## Tuning the mean nearest-neighbour distance of GaAlN2 (P3m1) through the biaxial strain in the (0001) plane

To find the biaxial strain in the (0001) plane for which the mean nearest-neighbour distance of GaAlN2 (P3m1) equals 1.879 Å within 0.003 Å, we run a series of PET-MAD-S 1.6 calculations in UPET. Runs are only possible at the following settings: -3, -1.5, 0, +1.5 and +3 %.

A first calculation at 0 % yields 1.906 Å. It is well established that stretching a crystal usually moves its atoms apart. With the current value too high, the sensible next choice is -3 %, and it yields 1.879 Å. The result falls within the tolerance, which completes the search in two runs.